**Which thickness of a film with (11-20) faces brings AgBr (wurtzite) to the desired minimum direct gap**

For AgBr (wurtzite), the aim was to find the thickness of a film with (11-20) faces at which the minimum direct gap reaches 1.71 eV, to within 0.04 eV. The calculations were made with PBE in VASP. The crystal structures had been relaxed beforehand with PBEsol. Please keep in mind that the runs are restricted to 4.4, 8.7, 13.1 and 17.4 Å.

The starting point was 13.1 Å, where the result was 1.56 eV. This value is too low. As one run does not show which way to go, I tried 8.7 Å next, which gave 1.71 eV. As this is within the tolerance, no further runs were needed. The search took two runs in total.